The question is which biaxial strain in the (010) plane brings the volume per atom of Ba3HfTi2O9 (Amm2) to 13.05 Å³, within 0.02 Å³. Calculations with PBEsol in VASP 6.6.1 answer it. The available settings are -2.25, -1.5, -0.75 and 0 %. No others can be run.

Run one is at 0 %. It gives 13.33 Å³. The value so far is too high. It is known that stretching a crystal usually gives it more volume. This points to -0.75 %. The run there gave 13.19 Å³.

A straight line through the last two results points to roughly -1.50 %. The next run uses -1.5 %, the nearest setting. It yields 13.05 Å³. This meets the target of 13.05 Å³ within the tolerance. The search stops after three runs.